We search for the pressure that brings the mean nearest-neighbour distance of ZnNiPCl (I-4m2) to 2.3447 Å. The tolerance is 0.0020 Å. All runs use PBE in GPAW. Calculations can be done for 0, 1.5, 3 and 6 GPa and for no other setting.

First run: at 0 GPa, the value is 2.3575 Å. The value so far is too high. We know that pressure usually brings the atoms closer together. This points to 3 GPa as the next setting. It gives 2.3341 Å. A straight line through the last two runs reaches the target at about 1.6 GPa. The nearest available setting is 1.5 GPa. It gives 2.3454 Å. The result lies within the tolerance. No further runs are needed.

The table gives each run in the sequence in which it was done.

| pressure (GPa) | mean nearest-neighbour distance (Å) |
|---|---|
| 0 | 2.3575 |
| 3 | 2.3341 |
| 1.5 | 2.3454 |